Calculations with PBE in SIESTA are used to determine the pressure at which TaNbCo6 (P4/mmm) has a density of states near the Fermi level of 0.99 states/eV per atom, to within 0.01 states/eV per atom. It should be kept in mind that the calculations were restricted to 0, 4, 8, 12 and 16 GPa.

The search opens with a run at 0 GPa, which gives 1.04 states/eV per atom.

A value that is too high at the very end of the range leaves only one direction open. The search accordingly moves to 4 GPa, where the result is 1.01 states/eV per atom.

The last two runs, joined by a straight line, point to roughly 6.7 GPa. At 8 GPa, the closest setting available, the value is 0.99 states/eV per atom.

The value falls within the tolerance, and the search stops here, having used three runs.